# Search over biaxial strain in the (0001) plane for a target density of NaInS2 (R-3m)

At which biaxial strain in the (0001) plane does the density of NaInS2 (R-3m) reach 3.76 g/cm³, within 0.01 g/cm³? PBE calculations in VASP are used to find out. Calculations are available only at -1.2, 0, +1.2 and +2.4 %.

We start at 0 % and obtain 3.88 g/cm³.

The current value is too high. It is known that stretching a crystal usually lowers its density. Accordingly, +1.2 % comes next and yields 3.82 g/cm³.

A straight line through the two latest results crosses the target at roughly +2.4 %. With +2.4 % as the nearest available setting, the run gives 3.76 g/cm³.

This meets the target within the tolerance, which ends the search.